## Search over strain along [001] under uniaxial stress for a target volume per atom of Cd3Se2S (Cm)

The task was to determine at which strain along [001] under uniaxial stress Cd3Se2S (Cm) has a volume per atom of 28.853 Å³ to within 0.009 Å³. I answered it with MACE-MPA-0 runs in MACE. Calculations can be carried out at -1.5, -1, -0.5 and 0 % and at no other setting.

The first run, at 0 %, gave 28.907 Å³. The last value was too high. Because stretching a crystal usually gives it more volume, I chose −0.5 % for the next run, and it gave 28.848 Å³. The result lies within the tolerance of the target, so no further runs are needed.